We want to find the strain along [100] under uniaxial stress at which the uniaxial stress of Hf4CN3 (Cmmm) comes to -10.86 GPa, to within 1.00 GPa, using PET-MAD-S 1.6 calculations in UPET 0.3.1. Only the settings -3, -1.5, +1.5 and +3 % are available for runs.

The search begins at +3 %, with a result of 9.46 GPa. Our current value was too high. Physics helps here: more stretching needs more tensile stress. That fixes the side of the next setting, -1.5 %, and the run there gave -5.16 GPa.

A straight line through the last two runs reaches the target at about -3.3 %. The nearest setting available is -3 %, and it gives -10.42 GPa. That result falls inside the tolerance, and the search ends after three runs.